Suppose we need Sr2TiSnO6 (Fm-3m) with a lattice parameter a of 7.9300 Å, within 0.0040 Å. Which pressure achieves this? Calculations with rigid-ion Morse in LAMMPS 22 Jul 2025 will tell. Calculations are available only at the following settings: 0, 1.5, 3, 4.5 and 6 GPa.

At 0 GPa, the first result is 7.9863 Å. The value so far is too high. Because pressure usually shortens the lattice parameters, the next setting should lie on the side this indicates, so we try 3 GPa. It gives 7.9392 Å. Moving further in the same direction, to 4.5 GPa, we obtain 7.9171 Å. Between the neighbouring settings 3 GPa and 4.5 GPa lies the target, 7.9300 Å, but neither result is within the tolerance. The search therefore ends without a match. The closest is 3 GPa, giving 7.9392 Å. Interpolating in a straight line gives about 3.6 GPa.